**Adjustment of strain along [0001] under uniaxial stress to a target volume per atom in HfRhGe (P-62m)**

Calculations with PBE, carried out in GPAW, are used to find the strain along [0001] under uniaxial stress at which HfRhGe (P-62m) has a volume per atom of 16.620 Å³, to within 0.007 Å³. At settings other than -2, -1, 0, +1 and +2 %, no runs could be done.

The first run, at 0 %, gives 16.683 Å³. The current result is too high, and stretching a crystal usually gives it more volume. This fixes the side on which the next setting is chosen. At −2 % the calculation gives 16.618 Å³.

The result therefore agrees with the target of 16.620 Å³ within the tolerance, and no further run is needed. By interpolation between the runs, the setting that gives exactly 16.620 Å³ is about −1.94 %.